This entry determines the biaxial strain in the (001) plane at which the strain normal to the plane of MgCo3Ni3Sn6 (Cmm2) reaches 0.947 %, within 0.090 %, using PBEsol calculations in VASP 6.6.1. Runs exist for -1.6, -0.8, +0.8 and +1.6 % only.

Starting at +0.8 % yields −0.429 %.

The value so far is too low. Since a crystal that is stretched in a plane usually gets thinner across it, the next setting is −1.6 %, on the side this points to. It gives 0.904 %.

Here the result is close enough to 0.947 % to fall within the tolerance, which ends the search.